In2AsP (R3m): finding the biaxial strain in the (0001) plane that gives the wanted volume per atom

At which biaxial strain in the (0001) plane does the volume per atom of In2AsP (R3m) come to 27.0 Å³, within 0.1 Å³? We run GFN1-xTB calculations in tblite 0.8.0 to find out. At present the workflow accepts just the settings -2, -1, 0, +1 and +2 %.

At +2 %, the first calculation yields 27.8 Å³. The result so far is too high. Since stretching a crystal usually gives it more volume, the search moves to +1 %, which gives 27.5 Å³.

By a linear estimate, the target lies at about -0.7 %. The run at -1 %, the nearest available setting, gives 26.9 Å³. The value is close enough to 27.0 Å³, so no further runs follow.